Calculations with G0W0@PBE in VASP 6.6.1 were used to find, among 15 crystals that contain arsenic, one whose band gap is 1.23 eV, within 0.04 eV. One candidate was calculated at a time. The crystal structures had been relaxed with PBE before these calculations were made. The candidates are listed below together with their mean atomic mass, known from before.

| candidate | structure | mean atomic mass (u) |
|---|---|---|
| Ga3BAs4 | P-43m | 65 |
| Al5Sb2As2P | C2 | 56 |
| Na4Au2SbAs | Amm2 | 85 |
| Ga3AlAs4 | P-4m2 | 67 |
| Al3GaAs2P2 | Pmm2 | 45 |
| PbAs2O6 | P-31m | 50 |
| Li2As3 | C2/m | 48 |
| TiCoAs | half-Heusler | 61 |
| Al5GaAs5P | Pm | 51 |
| CoAsP | P2_1 | 55 |
| AlGa3As3P | Amm2 | 61 |
| LiAsSe2 | Cc | 60 |
| Al3SbAsP | Cm | 51 |
| Li3As | P6_3/mmc | 24 |
| Al3GaAs2P2 | R3m | 45 |

The candidates were chosen with the help of earlier results for crystals that contain arsenic, in which a higher mean atomic mass mostly goes together with a smaller band gap.

First, Na4Au2SbAs was calculated, with a result of 0.55 eV.

Too low, so the search moved to a lower mean atomic mass, choosing Ga3AlAs4 at 67 u. It gave 1.22 eV.

This lies within the tolerance, and the search was stopped after two runs, with this crystal as the result.